Suppose an effective electron mass of 2.253 mₑ is required, within 0.100 mₑ. Which of 11 crystals that contain hydrogen provides it? We calculate candidates one at a time, using VASP with rVV10.

Here are the candidates together with their band gap, taken from earlier calculations.

```
candidate   structure  band gap (eV)
H4CSN2       P2_12_12           2.93
H4C5           P2_1/c           2.89
H9C12S2NO      P2_1/c           2.44
H3CF           P2_1/c           6.66
H4CSN2         Pmc2_1           3.13
CdH6C2         P2_1/c           3.44
H27C17S           P-1           2.55
H21C20            P-1           1.49
HgH4C3NCl2        P-1           2.51
H16C11O2          P-1           2.71
H3C8NOF2       P2_1/c           0.91
```

Since earlier results for crystals that contain hydrogen show that a larger band gap mostly comes with a smaller effective electron mass, the band gap serves as a guide.

1. Starting with CdH6C2, the calculation gives an effective electron mass of 0.800 mₑ.
2. Too low, then. Next is H21C20, whose band gap of 1.49 eV is smaller, and it yields 3.385 mₑ.
3. By a straight line through the two latest results, the target lies near a band gap of 2.34 eV. Trying H9C12S2NO (2.44 eV) gives 3.358 mₑ.
4. To bring the result down, the search picks a crystal with a larger band gap: H4CSN2 (Pmc2_1) (3.13 eV). It gives 2.207 mₑ.

With this crystal the search ends after four runs.